**A worked search: matching a target volume per atom among crystals of space group R-3m**

Which of 12 crystals of space group R-3m has a volume per atom of 24.4 Å³, within 0.7 Å³? We calculate the volume per atom with PBE in VASP 6.6.1, one candidate at a time. We already have the mean atomic mass for all the candidates, as listed here.

```
candidate	mean atomic mass (u)
Ag3Sb2	113.43
Si3Bi2Te2	108.20
PrScO	67.29
BaCaS2	60.38
Be2N	10.68
Pb3S2	137.14
Cd3Br2	99.41
MoTe2	117.05
Zn3Bi2	122.82
GaBi2Sb3S	126.43
Zn3H2	39.63
Zn2CdSe3	80.01
```

Among crystals of space group R-3m, earlier results show that the volume per atom is mostly larger when the mean atomic mass is higher. This guides our choice of candidate.

1. We start with Zn2CdSe3. The calculation gives 25.4 Å³.
2. To bring the value down toward the target, we try PrScO, with a lower mean atomic mass of 67.29 u. The result is 24.4 Å³.

This crystal matches the target closely enough, and the search is complete.